# Screening films with (11-20) faces by electron affinity

The aim is to find, among 9 films with (11-20) faces, a crystal whose electron affinity comes to 2.75 eV within 0.07 eV. The electron affinity of one candidate at a time is calculated with LDA in GPAW 26.7.0.

For each candidate, the band gap is already available from earlier calculations and is collected in the table that follows.

```
candidate        crystal structure             film  band gap (eV)
Hg3TeS2(11-20)                P3m1            8.5 Å           0.65
Zn2TeSe(11-20)                P3m1            8.2 Å           1.92
Zn2CdTe3(11-20)               P3m1            8.7 Å           1.62
K2ICl(11-20)                  R-3m           11.4 Å           3.62
Zn4SeS3(11-20)                P3m1            5.7 Å           2.60
SiGe3(11-20)                   R3m  7.9 Å, H-capped           1.10
Si3Ge2C(11-20)                P3m1            3.6 Å           0.56
Cd3Te2Se(11-20)               P3m1            4.5 Å           1.86
Hg2TeS(11-20)                  R3m            6.5 Å           0.74
```

In earlier results for films with (11-20) faces, a smaller electron affinity mostly appears together with a larger band gap, and the search used this relation to decide which candidates to calculate. The first candidate is Zn2CdTe3(11-20), which gives 3.76 eV. That result is too high, so the next candidate is a crystal with a larger band gap: Zn4SeS3(11-20), whose band gap is 2.60 eV. It gives 3.71 eV. Being above the target, this calls for a larger band gap. The next candidate is therefore K2ICl(11-20), whose band gap of 3.62 eV leads to 1.91 eV. The search ended after three runs without a match. Taken together, the results so far and the rule that guided the search point to a crystal with a band gap between 2.60 eV and 3.62 eV, but none of the untried candidates falls in that range. The closest result was that of K2ICl(11-20), at 1.91 eV.